We searched for the share of Ba replaced by Sr at which BaIF (P4/nmm) had a lattice parameter c of 9.56 Å, allowing a deviation of 0.08 Å. All runs used PBE in Quantum ESPRESSO 7.5. We restricted ourselves to 0, 25, 50, 75 and 100 %, because no calculations could be carried out at any other setting.

The first run, at 0 %, gave 8.39 Å. We had started at one end of the range, and the result there was already too low. Because no setting lay further out on that side, the search could only continue in the other direction. The next run used 50 % and returned 9.56 Å. This met the target of 9.56 Å within the tolerance, so we stopped.